Finding a target shear modulus among crystals that contain nickel

Among 11 crystals that contain nickel, a shear modulus of 75.77 GPa (tolerance 1.00 GPa) is sought. Each candidate is calculated in turn with MEAM using LAMMPS. Earlier calculations give the volume per atom of each candidate:

| candidate | structure | volume per atom (Å³) |
|---|---|---|
| Fe7Co4Ni3 | P4/mmm | 11.6 |
| Fe3Ni | Fm-3m | 11.7 |
| MnFe3Ni12 | P4/mmm | 11.2 |
| Mn3Co3Ni4 | P4mm | 11.4 |
| MnFeCoNi2 | Pc | 11.4 |
| CoNi2 | CdI2 type | 11.0 |
| Fe3Co2Ni | P2/m | 11.6 |
| FeCoNi | P3m1 | 11.3 |
| MnFe2Co2Ni7 | P2/m | 11.3 |
| Mn2FeNi9 | P4/mmm | 11.3 |
| Ni8W | I4/mmm | 11.3 |

In earlier results for crystals that contain nickel, the shear modulus is mostly lower when the volume per atom is larger. This is used to choose the next candidate.

First calculated: Mn3Co3Ni4, at 70.73 GPa. Too low. The next choice is FeCoNi, whose volume per atom is smaller at 11.3 Å³. It yields 76.33 GPa. The target value 75.77 GPa is met by this crystal, and the search stops.